## Finding the biaxial strain in the (110) plane that gives AgGaS2 (I-42d) a target volume per atom

The target here is a volume per atom of 21.69 Å³ for AgGaS2 (I-42d), accepted within 0.04 Å³. Runs at different values of the biaxial strain in the (110) plane are calculated with r2SCAN in VASP until one meets it. No run can be made at settings other than -1.6, -0.8, 0, +0.8 and +1.6 %.

The first run, at 0 %, gives 21.49 Å³.

The current result is too low. Since stretching a crystal usually gives it more volume, the next setting is chosen on the side that corrects this, which is +0.8 %. It gives 21.67 Å³. That is close enough to the target of 21.69 Å³, and the search stops after two runs.